## Which of the crystals that contain indium meets a set longitudinal speed of sound

Using UPET with PET-MAD-S 1.6, we calculate the longitudinal speed of sound of 10 crystals that contain indium one at a time, until one reaches 8.09 km/s within 0.20 km/s.

Known values of the volume per atom, taken from earlier calculations, are given for all candidates in the table.

| candidate | structure | volume per atom (Å³) |
|---|---|---|
| Sc2AlIn3N6 | C2/m | 11.42 |
| In4TeS3 | P2_1 | 27.10 |
| Sc2InF9 | Cmmm | 16.83 |
| InBP2 | R3m | 18.16 |
| Al4InSb2P3 | Cm | 24.85 |
| AgInTe2 | P-4m2 | 33.99 |
| YSc4InN6 | P2/m | 12.07 |
| In2AuSn2Sb | R3m | 27.47 |
| AlGaInP3 | P3m1 | 22.13 |
| AlInB2P4 | Amm2 | 16.77 |

The choice is guided by earlier results for crystals that contain indium: where the volume per atom is larger, the longitudinal speed of sound is mostly lower. For AlInB2P4, the first candidate, the result is 7.37 km/s. The value lies below the target. Next is YSc4InN6, whose volume per atom of 12.07 Å³ is smaller, and it gives 8.18 km/s. Here the search ends, since this is the crystal that was looked for.